This problem asks for the biaxial strain in the (010) plane that brings the mean nearest-neighbour distance of NiPdGe2 (Pmn2_1) to 2.444 Å, within 0.001 Å. Each run is a PBE calculation in CP2K 2026.2. Only the settings -2.4, -1.6, -0.8 and 0 % are available for the runs.

The initial calculation at −2.4 % yields 2.435 Å. The result so far is too low, and since stretching a crystal usually moves its atoms apart, the setting −0.8 % is the appropriate next step. It gives 2.443 Å. This lies within the tolerance of the target value, and no further runs are needed.